# Finding a suitable band gap among crystals of space group Cmmm that contain fluorine

The task is to find, among 11 crystals of space group Cmmm that contain fluorine, a crystal whose band gap is 1.9 eV, to within 0.2 eV. Each candidate is calculated in turn with PBEsol in Quantum ESPRESSO.

We begin with what is already known. Earlier calculations provide the formation energy for every candidate, and these values are collected here.

| candidate | formation energy (eV/atom) |
|---|---|
| Li2MnF4 | −2.637 |
| MgZnH2F2 | −1.482 |
| FeNiF4 | −1.752 |
| AlAuF4 | −2.363 |
| CaCdF4 | −3.019 |
| Li2MnF6 | −2.590 |
| ZnCuF4 | −1.863 |
| Na2YSe2F | −1.883 |
| CaZnF4 | −3.083 |
| ZnCdH2F2 | −0.923 |
| CaHgF4 | −2.630 |

Among crystals of space group Cmmm that contain fluorine, earlier results show a general pattern: where the formation energy is higher, the band gap is mostly smaller. This helps guide the search.

For the first candidate, Li2MnF6, the band gap is 1.0 eV. That is too low, so the next candidate should have a lower formation energy: CaCdF4, at −3.019 eV/atom. It gives 4.4 eV. A linear estimate from the two most recent results suggests a formation energy of roughly −2.704 eV/atom. The closest candidate left is Li2MnF4, at −2.637 eV/atom, which yields 2.0 eV. With 2.0 eV, Li2MnF4 reaches the target of 1.9 eV, after three runs in all.